Selecting a crystal from the films with (010) faces that contain germanium by its ionisation energy

We sought which of 11 films with (010) faces that contain germanium has an ionisation energy of 4.49 eV, within 0.10 eV, calculating the ionisation energy one candidate at a time with PBE in GPAW. All calculations were carried out on structures that had been relaxed beforehand using PBEsol.

For each candidate, the table below gives the band gap obtained in earlier calculations.

```
candidate        crystal structure                     film  band gap (eV)
Si5Ge(010)                    Imm2         17.4 Å, H-capped           0.81
Si2GeSnC2(010)                  Cm                    6.9 Å           0.26
Al2SiGeO7(010)                  Cm                   11.8 Å           2.83
Si4Ge3SnC2(010)                 Cm                    3.6 Å           0.86
SiGeN2O(010)                    Cc                    5.6 Å           2.10
CdGeSnO4(010)                    –  10 Å, Ge at the surface           1.49
Si3GeSn2(010)                 Imm2          8.3 Å, H-capped           0.69
Ge2SiN4(010)                P2_1/m                    7.6 Å           1.04
ZnGeN2(010)                 Pna2_1                    9.6 Å           1.68
SiGeSn2O8(010)                Cmm2                    9.6 Å           0.80
GeSnO4(010)                   Cmmm                   13.1 Å           1.00
```

The choice among the candidates is guided by earlier results for films with (010) faces that contain germanium, in which a larger band gap mostly came with a higher ionisation energy.

For the first candidate, ZnGeN2(010), the calculation gives 5.98 eV.

As the result is too high, Si3GeSn2(010) was taken next because of its smaller band gap, 0.69 eV, and it gives 4.41 eV.

The search therefore ends with this crystal, which is the one that was sought.